**ZnS (zinc blende): setting band gap by pressure**

ZnS (zinc blende): the pressure that gives a band gap of 3.444 eV within 0.020 eV is sought. Each run uses G0W0@PBE in VASP 6.6.1. The crystal structures used here had been relaxed with PBEsol. Runs are possible only at 0, 1.5, 3, 4.5 and 6 GPa.

The first calculation, at 0 GPa, returns 3.365 eV. Starting at an end of the range gave a value that was too low. That leaves settings on one side only. The next run uses 1.5 GPa and gives 3.453 eV. Close enough to the target of 3.444 eV. Search finished.